This search identifies, among 11 crystals that contain titanium, a crystal whose mean nearest-neighbour distance equals 2.53 Å within 0.02 Å, calculating one candidate at a time (TPSS, VASP). For guidance, the mean atomic mass of each candidate is listed:

```
candidate   structure  mean atomic mass (u)
Ti3TaSi4         Pmmm                  54.6
TiAlPtRu         P4mm                  92.7
TiFe        CsCl type                  51.9
TiSiC2           P3m1                  25.0
SrTi3O6           R32                  32.7
Ti2Nb2CN3        Cmmm                  41.9
Ti3AlC          Pm-3m                  36.5
TiAlAu       P6_3/mmc                  90.6
Ba2TiSnO6        Amm2                  53.7
Ba2ZrTiO6       Fm-3m                  51.0
LaTiAlSnO6      F-43m                  42.8
```

Earlier results for crystals that contain titanium show that a higher mean atomic mass mostly goes with a larger mean nearest-neighbour distance, which guides the choice.

For Ti2Nb2CN3, the first candidate, the mean nearest-neighbour distance is 2.16 Å. This is too low, so a crystal with a higher mean atomic mass follows: Ti3TaSi4 (54.6 u), giving 2.59 Å. From a straight line through the last two points, the target lies at a mean atomic mass near 52.8 u. We calculate TiFe (51.9 u) and obtain 2.54 Å. This crystal meets the target of 2.53 Å, ending the search after three runs.